The objective was a minimum direct gap of 5.24 eV (tolerance 0.01 eV) for Rb2BrCl (P4/mmm), adjusted through the biaxial strain in the (001) plane. Runs were done in GPAW 26.7.0 with HSE06@PBE. Before these calculations, all structures were relaxed with PBE. Runs were restricted to -1.5, 0, +1.5 and +3 %.

Run one was done at 0 % and gave 5.30 eV.

The first value was above the target. A probe at +1.5 % was made next and yielded 5.24 eV. The result met the target of 5.24 eV within the tolerance, so no further runs were made.